The band gap of crystals that contain selenium and a search for a set value

We look for a crystal among 13 crystals that contain selenium with a band gap of 3.66 eV. A result within 0.20 eV counts. Each candidate is calculated on its own with HSE06@PBE in GPAW 26.7.0. Before these calculations, the structures had been relaxed with a different method, PBEsol. The table below gives the known mean atomic mass of every candidate.

```
candidate    structure  mean atomic mass (u)
Li2CdSiSe4         I-4                    59
CaSe          P6_3/mmc                    60
Zn3HgSe4            Pm                    89
K4Li4Se3S         I4mm                    38
Li2SeO4           Cmcm                    22
Zr3HfSe8          Amm2                    90
CaY2Se4         spinel                    76
Mg3Hg3Se4S2         Cm                    88
Sr2SeSO6            Pm                    38
Zn2HgTe2Se       I-4m2                   111
Cd5HgSe3S3          Cm                    91
Na6AsPSe8          P-4                    55
Zn2TeSe             Cm                    84
```

The choice was guided by earlier results for crystals that contain selenium. In that group, those with a higher mean atomic mass mostly have a smaller band gap.

The first candidate is Zn3HgSe4. Its band gap comes out as 1.46 eV. This is too low. So we pick a crystal with a lower mean atomic mass: Na6AsPSe8, with 55 u. It gives 1.51 eV. That value is too low. We move to a lower mean atomic mass and take Li2SeO4, whose mean atomic mass is 22 u. The result is 5.56 eV. The value is too high, so the next crystal needs a higher mean atomic mass. We try K4Li4Se3S (38 u) and get 3.72 eV. That matches the target of 3.66 eV within the tolerance. The search ends with this crystal.